The biaxial strain in the (001) plane required for a given in-plane stress of Mg2ZnO3 (I4/mmm)

For Mg2ZnO3 (I4/mmm), the biaxial strain in the (001) plane is sought at which the in-plane stress equals 2.5 GPa, within 0.5 GPa. Calculations with PBEsol, carried out in VASP 6.6.1, provide the answer. Calculations can be performed only at the following settings: -1.6, -0.8, +0.8 and +1.6 %.

The search begins at -1.6 %, where the value obtained is -5.5 GPa.

At this stage the result is too low. It is known that more stretching needs more tensile stress, and the search therefore moves to +0.8 %, where the value is 2.3 GPa.

This result agrees with the target of 2.5 GPa within the tolerance, and the search ends after two runs.